At which pressure does the lattice parameter c of Ti3Sn (P6_3/mmc) come to 4.598 Å, within 0.006 Å? Calculations with PET-OMAD-S in UPET answer this. The accessible settings are limited to 0, 3, 6, 9 and 12 GPa.

Starting at 3 GPa, the calculation gives 4.663 Å.

The current value is too high. Since pressure usually shortens the lattice parameters, the next run uses 9 GPa. It gives 4.598 Å. This is within tolerance of the target, and the search ends.